Among 9 crystals that contain cadmium, we search for one whose density is 4.3 g/cm³ within 0.2 g/cm³. The candidates are calculated one by one with PET-OMAD-S, using UPET 0.3.1.

The table below lists the mean atomic mass of each candidate, which is already known.

| candidate | structure | mean atomic mass (u) |
|---|---|---|
| CdAu | Pmma | 154.7 |
| Zn3CdS4 | P3m1 | 54.6 |
| ZnCd3Te2Se2 | Cmm2 | 102.0 |
| Zn2Cd2SeS3 | Cm | 66.3 |
| NaCdC12 | P6/mmm | 20.0 |
| LiCd2Ge | F-43m | 76.1 |
| Zn2Cd2TeSe3 | Cm | 90.0 |
| CdPb3Te2SeS | P1 | 137.5 |
| Mg2Cd2TeSeS2 | Cmm2 | 68.0 |

For crystals that contain cadmium, earlier calculations show that the density is mostly higher where the mean atomic mass is higher. We made use of this trend when choosing candidates. The first candidate is Zn2Cd2TeSe3, and its density comes out as 5.6 g/cm³. To bring the value down, we take LiCd2Ge, which has a lower mean atomic mass (76.1 u). This gives 6.6 g/cm³. Against expectation, LiCd2Ge took us further from the target. The mean atomic mass is clearly not the only factor, so we keep searching. Since the value is too high, the next choice is Zn3CdS4, with a lower mean atomic mass of 54.6 u. Its result is 4.4 g/cm³. This is within the tolerance of the target value, so this crystal is the one we wanted and no further candidates need to be checked.